**Searching films that contain germanium for a chosen work function**

A work function of 4.45 eV, within 0.03 eV, is wanted from one of 10 films that contain germanium. Calculations with PBE in GPAW 26.7.0 test the candidates one after another.

The table below shows the mean nearest-neighbour distance of each candidate, as found in earlier calculations.

| candidate | crystal structure | film | mean nearest-neighbour distance (Å) |
|---|---|---|---|
| WGe2(001) | I4/mmm | 4.1 Å | 2.6756 |
| Co2SiGe(100) | P2_1 | 9.1 Å | 2.3391 |
| CoGe(001) | P2_13 | 7.0 Å | 2.3598 |
| Si2GeC(100) | Pmn2_1 | 5.2 Å | 2.0113 |
| YAuGe(11-20) | P6_3mc | 9.0 Å | 2.6930 |
| ZrGe(10-10) | – | 10 Å, Ge at the surface | 2.7313 |
| SrSc2HfGe2(100) | I4mm | 8.5 Å | 2.8209 |
| Fe2SiGe(001) | P2_1 | 9.2 Å | 2.3322 |
| TiTaGe2(010) | Amm2 | 6.1 Å | 2.6274 |
| CoGe2(10-10) | CdI2 type | 7.9 Å | 2.3180 |

In films that contain germanium, a larger mean nearest-neighbour distance tends to come with a smaller work function. Earlier results show this, and it steers the next pick.

1. The first calculation, for SrSc2HfGe2(100), gives a work function of 2.60 eV.
2. The value is too low. Next comes Si2GeC(100), whose mean nearest-neighbour distance is smaller, at 2.0113 Å. It gives 4.78 eV.
3. That is too high. So we take a crystal with a larger mean nearest-neighbour distance: CoGe2(10-10), at 2.3180 Å. It gives 4.46 eV.

The target was 4.45 eV, and this crystal meets it. We stop after three runs.